This search asks at which biaxial strain in the (001) plane Mn2CuAsSe4 (Cm) reaches a density of 5.17 g/cm³, within 0.01 g/cm³. VASP 6.6.1 with PBEsol supplies the values. Only the settings -2, -1, 0, +1 and +2 % are available for a run, and the search stays within them.

The first run, at 0 %, gives 5.20 g/cm³.

So far the value is too high. We know that stretching a crystal usually lowers its density. This points to +1 % as the next setting, and it yields 5.16 g/cm³.

That is close enough to the target of 5.17 g/cm³, and the search ends here.